**Finding the biaxial strain in the (100) plane at which Ba2HfTiO6 (P4/mmm) reaches a target strain normal to the plane**

I looked for the biaxial strain in the (100) plane that brings the strain normal to the plane of Ba2HfTiO6 (P4/mmm) to −0.899 %, within 0.100 %, using PBE in VASP 6.6.1 and trying one setting after another. Bear in mind that the calculations can be set up at -1.6, -0.8, +0.8 and +1.6 % and at no other settings.

At −0.8 %, the first calculation came out at 0.498 %. The value so far was too high, and since a crystal that is stretched in a plane usually gets thinner across it, the next setting had to lie on the side that corrects this. I chose +1.6 %, which gave −0.918 %. Since this lies within the tolerance, the search was complete after two runs.